Which of 15 crystals of space group P-4m2 has an electronic permittivity of 4.1, within 0.2? We calculate the electronic permittivity one candidate at a time with PBEsol in VASP 6.6.1.

From earlier calculations, the candidates have the following values of band gap.

```
candidate	band gap (eV)
ScAlN2	2.056
Al4As3P	1.217
Mg2ZnCdTe4	1.450
Mg2SeS	2.707
Na2MgSe2	2.226
TiGeO4	1.991
SiSnC2	1.047
Hf3TiO8	2.324
ZrHfSn2O8	3.206
Ba2CdSe2F2	1.892
ScInN2	1.236
Al2Ga3InP6	1.290
ZrHfN2F2	3.387
Be2TeSe	1.699
HfSn3O8	1.333
```

In earlier results for crystals of space group P-4m2, candidates with a larger band gap were mostly those with a lower electronic permittivity. This informs which one we try next.

Our first calculation, for HfSn3O8, yields 5.4. The value is above the target. The next candidate should have a larger band gap. Ba2CdSe2F2 has 1.892 eV, and it gives 5.1. The result is above the target. Next is Hf3TiO8, with a larger band gap of 2.324 eV, giving 6.0. Against expectation, Hf3TiO8 moved the result away from the target. The band gap is clearly only part of the picture, and we continue. To bring the value down, the search moves to a larger band gap and takes ZrHfSn2O8 (3.206 eV), which gives 4.2. The search ends here, since this crystal is the one that matches 4.1.